Let us find, among 14 crystals that contain oxygen, one whose density is 5.941 g/cm³ within 0.100 g/cm³. We calculate the candidates one by one with optB88-vdW in CP2K 2026.2.

For every candidate the mean atomic mass is already known. Here it is:

| candidate | structure | mean atomic mass (u) |
|---|---|---|
| Y2O3 | R3m | 45 |
| SiO2 | C222_1 | 20 |
| Ba2TiPbO6 | Fm-3m | 63 |
| Bi2TeO2 | R3m | 116 |
| AlGaO3 | R3c | 29 |
| KLaTi2O6 | P4/mmm | 37 |
| KLaTi2O6 | Fm-3m | 37 |
| ZrO2 | P4_2/nmc | 41 |
| ZrTi3O8 | C222 | 30 |
| Sc3GaO6 | R3 | 30 |
| GaInO3 | R3 | 47 |
| BaO | rock salt | 77 |
| SrSnO2 | P4mm | 60 |
| Hf2WSiO8 | P3m1 | 58 |

Earlier results for crystals that contain oxygen show that those with a higher mean atomic mass mostly have a higher density. We use this to guide the choice.

We start with AlGaO3, which gives 5.136 g/cm³.

Being below the target, the result points to a higher mean atomic mass. For ZrO2 (mean atomic mass 41 u), the calculation gave 5.985 g/cm³.

The result is close enough, so the search can stop here with this crystal.